A target transverse speed of sound among crystals that contain oxygen

The question: which of 10 crystals that contain oxygen has a transverse speed of sound of 4.570 km/s, within 0.100 km/s? We calculate the transverse speed of sound with SevenNet-l3i5 in SevenNet, one candidate at a time.

The mean atomic mass is already known for every candidate, as listed below.

| candidate | structure | mean atomic mass (u) |
|---|---|---|
| ScTaO4 | P-1 | 48 |
| SrZrAl2O6 | P4/mmm | 33 |
| Na2TaNbO6 | Pm | 42 |
| LaTaSe2O2 | R-3m | 85 |
| Hf3NbO8 | Amm2 | 63 |
| Y2O3 | P-4m2 | 45 |
| Mg2Pt3O8 | R-3m | 59 |
| VAl3O6 | R-3 | 23 |
| MgGeO3 | Pnma | 29 |
| KLaHf2O6 | Pmm2 | 63 |

Earlier results give a guide for crystals that contain oxygen: when the mean atomic mass is higher, the transverse speed of sound is mostly lower.

First up is KLaHf2O6, with a transverse speed of sound of 3.200 km/s. Since the result is below the target, we pick Y2O3, with a lower mean atomic mass of 45 u. Result: 2.939 km/s. The result for Y2O3 moved away from the target, against the rule of thumb, so the mean atomic mass is not all that counts. We carry on with the search. Since the result is below the target, we pick VAl3O6, with a lower mean atomic mass of 23 u. Result: 5.038 km/s. Drawing a straight line through the two latest results, we expect the target near a mean atomic mass of 28 u. We take MgGeO3 (29 u) and get 4.580 km/s. Close enough to 4.570 km/s. This crystal is the one we were after.